### The band gap of Ba3HfTi2O9 (Amm2) as a function of the strain along [001] under uniaxial stress

The question here is which strain along [001] under uniaxial stress brings the band gap of Ba3HfTi2O9 (Amm2) to 2.69 eV within 0.01 eV, and we address it with rSCAN in VASP. All structures had previously been relaxed with PBE, a different method from the one used for the properties. Only the settings -1, 0, +1 and +2 % were available for the calculations, and any answer must be drawn from them.

A first calculation at 0 % gives 2.63 eV. Since the value is too low and one point gives no direction, we try +2 % next, which yields 2.76 eV.

Following a linear estimate of about +0.9 % from the last two runs, we take the closest available setting, +1 %, which gives 2.69 eV. The value is therefore acceptable, and the search concludes after three runs in total.